## Finding a target maximum zone-centre phonon frequency without LO shift among crystals that contain indium

The task is to find, among 13 crystals that contain indium, a crystal with a maximum zone-centre phonon frequency without LO shift of 295.09 cm⁻¹, within 20.00 cm⁻¹. We calculate the maximum zone-centre phonon frequency without LO shift for one candidate after another, with PBE in Quantum ESPRESSO 7.5.

Earlier calculations provide the bulk modulus of every candidate, which we collect here.

```
candidate	structure	bulk modulus (GPa)
GaInP2	P-4m2	68
CaLiInF6	P-31c	55
YScInN3	P3m1	169
Sc4InN5	I4/m	186
InS	rock salt	58
ScInN2	P-4m2	130
YAl2InN4	P-42m	146
InAs	rock salt	62
Al2InAsP2	P3m1	69
In3SbP2	I-4m2	50
AlInS3	R3c	81
InBiN2	R-3m	137
GaInAs2	P3m1	50
```

Earlier results for crystals that contain indium show that those with a higher bulk modulus mostly have a higher maximum zone-centre phonon frequency without LO shift. We use this to guide the choice of candidates.

We begin with Al2InAsP2, which gives 409.72 cm⁻¹. Since the value is too high, the next candidate should have a lower bulk modulus. We take In3SbP2, with 50 GPa, which gives 288.69 cm⁻¹. Since this falls within the tolerance, this crystal is the answer, found after two runs.